Among 11 crystals of space group Cm that contain carbon, one with an estimated Vickers hardness of 18.02 GPa (tolerance 0.50 GPa) is sought. Each candidate is calculated in turn with PET-MAD-S 1.6 in UPET 0.3.1.

Known bulk moduli of the candidates, from earlier calculations:

| candidate | bulk modulus (GPa) |
|---|---|
| Si4GeC5 | 200.81 |
| Si9GeC4 | 132.96 |
| Si4Ge4SnC | 85.72 |
| Ge9C | 75.33 |
| Si4Ge5Sn2C | 76.41 |
| Ge3Sn5C2 | 65.01 |
| Si3GeC2 | 151.31 |
| Si3Ge2SnC2 | 105.47 |
| Si8GeSn6C | 67.66 |
| Si5GeSnC5 | 172.14 |
| Ge2Sn3C | 65.30 |

In earlier results for crystals of space group Cm that contain carbon, bulk moduli and estimated Vickers hardnesses mostly rise together, a higher bulk modulus going with a higher estimated Vickers hardness. This guides the choice.

The first run, for Si4Ge5Sn2C, gives 6.58 GPa. Too low. Next is Si3GeC2, whose bulk modulus is higher (151.31 GPa). Result: 14.07 GPa. The last two results, joined by a straight line, point to a bulk modulus near 190.81 GPa. Si4GeC5, at 200.81 GPa, comes nearest and gives 25.81 GPa. A straight line through the last two results puts the target at a bulk modulus of about 167.96 GPa. Nearest among those left is Si5GeSnC5 (172.14 GPa), which gives 18.27 GPa. So this crystal is the one sought.